# The volume per atom across crystals of space group R3m: locating a target value

We search 9 crystals of space group R3m for one with a volume per atom of 33.01 Å³ within 0.70 Å³, calculating volume per atom with PBEsol in VASP for one candidate at a time. The mean atomic mass of each candidate is known beforehand and listed below.

| candidate | mean atomic mass (u) |
|---|---|
| Al2GaIn2Sb5 | 96 |
| MgHgPBr | 84 |
| HfTiNb2Si4 | 66 |
| YInS2 | 67 |
| Hg5Te4S | 155 |
| AlGa2In2P5 | 55 |
| CaZnO2 | 34 |
| TiAl3Ni3W | 61 |
| ZnSn4Te4Se | 113 |

Among crystals of space group R3m, previous calculations indicate that those with a higher mean atomic mass mostly have a larger volume per atom, which is used to select the next candidate.

The search starts with HfTiNb2Si4: 16.90 Å³.

The last value lies below the target. Moving to a higher mean atomic mass, Hg5Te4S (155 u) is calculated, and 32.71 Å³ is obtained.

With this result, the crystal matching the target of 33.01 Å³ is found.